The question here is at which thickness of a film with (11-20) faces the mean nearest-neighbour distance of Al2AsP (R3m) reaches 2.393 Å, within 0.001 Å. We answer it with PET-OMat-S calculations in UPET. Runs can only be done at the following settings: 5.9, 9.9, 13.8 and 17.8 Å.

At 5.9 Å, the first calculation gives 2.379 Å. With the first run at one end of the range and its value too low, the remaining choices all lie on one side. Running 13.8 Å gives 2.388 Å. We are closer but not yet there, so the next run goes further, to 17.8 Å. It gives 2.393 Å. The target of 2.393 Å is met within the tolerance, and the search ends here.